To find the pressure at which FeAs (Pnma) attains a maximum atomic spin moment of 0.781 μB, within 0.020 μB, we performed a series of PBE calculations with GPAW. Since runs are possible only at 0, 5, 10 and 20 GPa, the answer is restricted to these values.

An initial calculation at 0 GPa yields 1.128 μB. With the first run at the edge of the range giving too high a value, the search could continue in one direction only, and the run at 5 GPa then gave 0.996 μB.

From a linear estimate through the previous two runs, the target should lie at about 13.1 GPa. The closest setting that can be used is 10 GPa, and it gives 0.901 μB. A straight line through the last two results reaches the target at about 16.3 GPa. The nearest available setting is 20 GPa, which gives 0.772 μB. This is close enough to the target of 0.781 μB to fall within the tolerance, which ended the search.